### Picking one of the crystals that contain nitrogen by its effective hole mass

Which of 11 crystals that contain nitrogen has an effective hole mass of 0.44 mₑ, within 0.08 mₑ? The effective hole mass is computed one candidate at a time with WC in GPAW. The crystal structures used here were relaxed with PBEsol first.

Each candidate's minimum direct gap, from earlier calculations:

```json
[
  {"candidate": "GaInN2", "structure": "P3m1", "minimum direct gap (eV)": 0.3},
  {"candidate": "ScInN2", "structure": "P-3m1", "minimum direct gap (eV)": 1.1},
  {"candidate": "Si2N2O", "structure": "Cmc2_1", "minimum direct gap (eV)": 5.0},
  {"candidate": "LiNO3", "structure": "R-3c", "minimum direct gap (eV)": 3.4},
  {"candidate": "Be2CdN2", "structure": "P-3m1", "minimum direct gap (eV)": 1.6},
  {"candidate": "Ga3AlN4", "structure": "P3m1", "minimum direct gap (eV)": 2.4},
  {"candidate": "SiGeSnN4", "structure": "Cm", "minimum direct gap (eV)": 1.1},
  {"candidate": "Al2GaP2N", "structure": "I-4m2", "minimum direct gap (eV)": 0.4},
  {"candidate": "NaN3", "structure": "R-3m", "minimum direct gap (eV)": 4.4},
  {"candidate": "YGaN2", "structure": "P-4m2", "minimum direct gap (eV)": 1.7},
  {"candidate": "ZnBe2N2", "structure": "P-3m1", "minimum direct gap (eV)": 3.6}
]
```

The choice uses a trend from earlier results for crystals that contain nitrogen: where the minimum direct gap is larger, the effective hole mass is mostly larger too.

The first candidate is NaN3, with an effective hole mass of 2.26 mₑ.

Above the target. A smaller minimum direct gap is tried with YGaN2 (1.7 eV), which gives 1.37 mₑ.

Since the value is too high, the next candidate is GaInN2, whose minimum direct gap is smaller (0.3 eV). Result: 0.14 mₑ.

A straight line through the last two results puts the target at a minimum direct gap of about 0.6 eV. Closest among those left is Al2GaP2N (0.4 eV), which gives 0.26 mₑ.

As the value fell short of the target, ScInN2, whose minimum direct gap is larger at 1.1 eV, was calculated next and gave 0.41 mₑ.

That is the one, so no further candidates need to be checked.